### Si3Ge (R3m): biaxial strain in the (0001) plane required for a given in-plane stress

Calculations with LDA in CP2K 2026.2 were used to find at which biaxial strain in the (0001) plane the in-plane stress of Si3Ge (R3m) came to -2.2 GPa, within 0.4 GPa. The available settings were limited to -2, -1, +1 and +2 %, and no runs were made at other values.

A first calculation at +2 % yielded 4.1 GPa.

It was known that more stretching needs more tensile stress. As the value was too high, -1 % was chosen next, and it gave -2.3 GPa.

This met the tolerance, and the search stopped after two runs.

Interpolated between the runs, -2.2 GPa itself would have been obtained at about -0.95 %.